# Finding a crystal with a given linear thermal expansion coefficient at 300 K among crystals of space group R-3m that contain boron

Which of 12 crystals of space group R-3m that contain boron has a linear thermal expansion coefficient at 300 K of 7.0 ×10⁻⁶/K, within 0.1 ×10⁻⁶/K? We calculate the linear thermal expansion coefficient at 300 K with PET-OMAD-S in UPET 0.3.1, one candidate at a time. For each candidate, the formation energy is known from earlier calculations, as shown in the table.

| candidate | formation energy (eV/atom) |
|---|---|
| ZrTi2B6 | -1.08 |
| YMg2B6 | -0.27 |
| TiV2B6 | -0.90 |
| Y2HfB6 | -0.75 |
| Ti2TaB6 | -1.02 |
| Ti2NbB6 | -1.03 |
| Nb2VB6 | -0.76 |
| MgHf2B6 | -0.73 |
| Zr2TaB6 | -0.98 |
| Ti2VB6 | -1.02 |
| TiNb2B6 | -0.91 |
| Ti2AlB6 | -0.75 |

We pick candidates with one trend in mind. In earlier results for crystals of space group R-3m that contain boron, a higher formation energy mostly came with a larger linear thermal expansion coefficient at 300 K.

Our first run is for TiV2B6, which gives 7.2 ×10⁻⁶/K.

The result is above the target. We therefore pick a crystal with a lower formation energy, Zr2TaB6 (-0.98 eV/atom), and get 6.4 ×10⁻⁶/K.

Drawing a straight line through the last two points, we expect the target at a formation energy of about -0.92 eV/atom. We pick TiNb2B6, whose formation energy of -0.91 eV/atom is nearest, and get 7.0 ×10⁻⁶/K.

That meets the target of 7.0 ×10⁻⁶/K within the tolerance, so this is the crystal we wanted.